Goal: find the strain along [11-20] under uniaxial stress that gives La (hcp) a density of 6.707 g/cm³, to within 0.008 g/cm³. Each run is a PBEsol calculation in VASP. The available settings are -2.4, -1.2, 0, +1.2 and +2.4 %. No other settings can be run.

The first run, at +1.2 %, gives 6.650 g/cm³. Because stretching a crystal usually lowers its density, a result that is too low calls for a move toward 0 %. That run gives 6.691 g/cm³. Right direction, but too short. We continue to -1.2 % and get 6.729 g/cm³. Between -1.2 % and 0 % there is no further setting to try. Their results enclose the target of 6.707 g/cm³, yet neither meets the tolerance. The best is 0 %, at 6.691 g/cm³. A linear estimate puts the target at about -0.5 %.